Runs with PBE in VASP are used to find the strain along [0001] under uniaxial stress at which the maximum zone-centre phonon frequency without LO shift of InAlN2 (P3m1) equals 680.4 cm⁻¹ within 2.0 cm⁻¹. Calculations are available only at the following settings: 0, +1, +2 and +3 %.

We start at 0 % and obtain 690.7 cm⁻¹.

Starting at an extreme setting gave a value above the target. The remaining candidates therefore all lie on one side, and +1 % is tried next. The result is 680.4 cm⁻¹.

With this value inside the tolerance, no further runs are needed.